### Screening static permittivities of crystals that contain fluorine

Search among 13 crystals that contain fluorine for one with a static permittivity of 10.41, with a tolerance of 0.40. The static permittivity of each candidate is calculated in turn, with r2SCAN in the unnamed code. Band gaps for each candidate, from earlier calculations:

| candidate | structure | band gap (eV) |
|---|---|---|
| KCdCO3F | P-6m2 | 2.676 |
| PbF2 | Pnma | 4.775 |
| Cs3RbF4 | Pm-3m | 6.000 |
| Ca4ClF7 | Pm | 6.635 |
| HgF2 | fluorite | 1.496 |
| Cs2YAgF6 | Fm-3m | 3.892 |
| Cs2LiGaF6 | P-3m1 | 7.473 |
| Ba2IBrF2 | P4mm | 4.899 |
| Ba4I2BrClF4 | I4mm | 4.969 |
| BaIF | P4/nmm | 4.529 |
| SrF2 | fluorite | 7.601 |
| K2NaAlF6 | Fm-3m | 8.190 |
| La2HS2F | P-6m2 | 2.402 |

Within crystals that contain fluorine, earlier results mostly pair a larger band gap with a lower static permittivity. The selection follows this.

K2NaAlF6 is calculated first and gives 6.07.

Below target, so the next pick is Cs2LiGaF6, whose band gap, 7.473 eV, is smaller. Result: 7.59.

The two most recent results, joined by a straight line, point to a band gap of roughly 6.143 eV. Cs3RbF4, with 6.000 eV, is the nearest remaining candidate, and its calculation gave 9.77.

The linear estimate from the last two results is a band gap of about 5.568 eV. Of the crystals left, Ba4I2BrClF4, at 4.969 eV, is nearest, and it gives 8.54.

So the rule of thumb fails for Ba4I2BrClF4, whose result moved away from the target. Other factors besides band gap are at work, and the search continues. With the value too low, BaIF comes next for its smaller band gap of 4.529 eV, and it gives 9.19.

A linear estimate from the last two results places the target near a band gap of 3.703 eV. The closest remaining candidate is Cs2YAgF6 (3.892 eV), which gives 10.28.

Found it. This crystal meets the tolerance after six runs.